Among 11 films that contain phosphorus, the aim is one with an electron affinity of 4.125 eV, within 0.040 eV. Candidates are calculated one after another with PBEsol in VASP. Previous calculations provide the band gap for all candidates, as follows:

| candidate | crystal structure | film | band gap (eV) |
|---|---|---|---|
| AlGaPN(11-20) | – | 8 Å, N at the surface | 0.168 |
| AlBP2(11-20) | P3m1 | 7.0 Å | 1.111 |
| AlGaIn2As3P(010) | Cm | 6.2 Å | 0.355 |
| Al3AsP2(11-20) | P3m1 | 3.9 Å | 2.067 |
| GaIn4As4P(100) | I-4m2 | 4.2 Å | 1.167 |
| ZnIn4P4S(11-20) | R3m | 6.2 Å | 0.619 |
| Al3SbAsP(010) | Cm | 8.2 Å | 0.979 |
| GaIn2As2P(11-20) | P3m1 | 6.2 Å | 0.368 |
| AlGa4AsP4(11-20) | R3m | 5.8 Å | 0.298 |
| ZnP2(001) | P4_12_12 | 9.2 Å | 1.373 |
| B5Sb2AsP2(11-20) | R3m | 6.9 Å | 0.270 |

Earlier results for films that contain phosphorus show that those with a larger band gap mostly have a smaller electron affinity. I used this to choose the candidates.

For AlGaIn2As3P(010), the first candidate, the result is 4.788 eV.

Since the value is too high, the next choice is GaIn4As4P(100), whose band gap is larger at 1.167 eV. The result is 3.940 eV.

The last two results give a linear estimate of about 0.990 eV for the band gap. Among the remaining candidates, Al3SbAsP(010) is nearest at 0.979 eV. It gives 4.353 eV.

A straight line through the last two results puts the target at a band gap of about 1.083 eV. Of those left, AlBP2(11-20) comes nearest (1.111 eV), and it gives 4.128 eV.

This crystal is the one being sought, so the search ends after four runs.